The question is at which biaxial strain in the (0001) plane the mean nearest-neighbour distance of Al2Ga3InN6 (P3m1) reaches 1.9470 Å, within 0.0010 Å, and PBE calculations in VASP are used to find it. Keep in mind that the available settings are limited to -2.4, -1.2, 0, +1.2 and +2.4 %.

The search begins at +1.2 %, which gives 1.9598 Å. At this point the result is too high. We know that stretching a crystal usually moves its atoms apart, so the search moves to -1.2 %, and that run gives 1.9463 Å. That falls within the tolerance, so no further runs are needed. An interpolation between the calculated points places exactly 1.9470 Å at about -1.08 %.